## A wanted strain normal to the plane for Cu2Ir2W3Mo (Pm): finding the right biaxial strain in the (010) plane

At which biaxial strain in the (010) plane does the strain normal to the plane of Cu2Ir2W3Mo (Pm) come to 2.6 %, within 0.3 %? This is found out here by a series of calculations with SevenNet-l3i5, carried out in SevenNet 0.13.0. Runs are restricted to a fixed set of settings, namely -3, -1.5, +1.5 and +3 %.

The first run is made at +3 %, and a value of -2.7 % is obtained. A value that is too low has been obtained. As a crystal that is stretched in a plane usually gets thinner across it, the next run is made at +1.5 %. This run yields -1.3 %. The next setting is found with a straight line through the last two runs, which meets the target at about -2.7 %. At -3 %, the nearest setting available, a value of 2.5 % is obtained. This is within the tolerance, so the search is complete.